Using r2SCAN in VASP 6.6.1, we look for the pressure that brings the density of Ba2SrTi3O9 (Cmmm) to 6.095 g/cm³, within 0.020 g/cm³. Only the settings 0, 4, 8, 12 and 16 GPa are available for runs.

The search begins with a run at 0 GPa, giving 5.749 g/cm³. So far the result is too low, and we know that pressure raises the density. That points to 4 GPa as the next setting. It gives 5.870 g/cm³. A linear estimate from the last two runs gives about 11.4 GPa. The nearest setting we can use is 12 GPa, and it yields 6.091 g/cm³. The result lies within the tolerance, which ends the search after three runs.